### Selecting a crystal from crystals that contain cadmium by its band gap

The task is to find, among 17 crystals that contain cadmium, a crystal with a band gap of 1.93 eV to within 0.08 eV. Each candidate is calculated in turn with LDA in GPAW with local orbitals. Before these calculations, the structures had been relaxed with PBEsol. The candidates and their known mean atomic mass are listed below.

| candidate | mean atomic mass (u) |
|---|---|
| CdTe (wurtzite) | 120.00 |
| Mg2Zn3CdS6 (P31m) | 45.79 |
| MgBeCd2Se4 (Pmm2) | 71.75 |
| CdSiO3 (Cm) | 37.70 |
| CaCd2P2 (P-3m1) | 65.37 |
| ZnCd2SeS2 (I-4m2) | 72.22 |
| CdSn2Pb3Te3Se3 (Amm2) | 132.60 |
| BeCd2HgSe4 (Pmm2) | 93.79 |
| CdO (zinc blende) | 64.20 |
| BeCd2PbSe4 (Pmm2) | 94.61 |
| Cd3N (P-6m2) | 87.81 |
| BeCdSeS (R3m) | 58.11 |
| Cd4TeSe3 (Cm) | 101.77 |
| ZnCdSiGeO6 (R3) | 37.45 |
| Cd2SiGeO6 (R3) | 42.15 |
| MgCdSeS (R3m) | 61.94 |
| CdSn2Pb3Te6 (Cmmm) | 144.75 |

Previous results for crystals that contain cadmium suggest that their band gap mostly falls as the mean atomic mass rises, being smaller where the mean atomic mass is higher. This relation guided which candidates were tried.

The search starts with Cd3N, for which the band gap is 0.00 eV.

The result is below the target, so ZnCdSiGeO6, with a lower mean atomic mass of 37.45 u, is calculated next and gives 2.35 eV.

A linear estimate from the last two results places the target near a mean atomic mass of 46.45 u, so we take Mg2Zn3CdS6, the closest remaining candidate at 45.79 u, which yields 1.98 eV.

This is the crystal that was sought, and the search ends here.